Calculations with PET-OMat-S, run in UPET 0.3.1, are used to find the biaxial strain in the (001) plane that gives HfCoNiSi2 (I-4m2) a strain normal to the plane of −1.348 % within 0.300 %. Calculations are possible at -2.4, -1.2, +1.2 and +2.4 % and at no other settings.

Starting at −2.4 %, the result is 2.457 %. The value obtained is too high. Physically, a crystal that is stretched in a plane usually gets thinner across it. The search accordingly proceeds to −1.2 %, with a result of 1.249 %. Drawing a straight line through the last two results places the target at about +1.4 %. The run is made at +1.2 %, the nearest setting, and gives −1.300 %. This agrees with the target of −1.348 % within the tolerance. The search stops.